We determine the pressure at which RuMo (WC type) attains a density of 11.497 g/cm³ to within 0.010 g/cm³, using r2SCAN in VASP. Runs can be carried out only at 0, 2.5, 5 and 7.5 GPa, with no intermediate settings.

The first run, at 0 GPa, gives 11.220 g/cm³. 2.5 GPa is chosen next because the value is too low and pressure raises the density. This run gives 11.313 g/cm³.

From a straight line through the last two runs, the target lies near 7.4 GPa. Running at the nearest setting, 7.5 GPa, yields 11.493 g/cm³. The result is close enough to the target of 11.497 g/cm³, so no further runs are needed.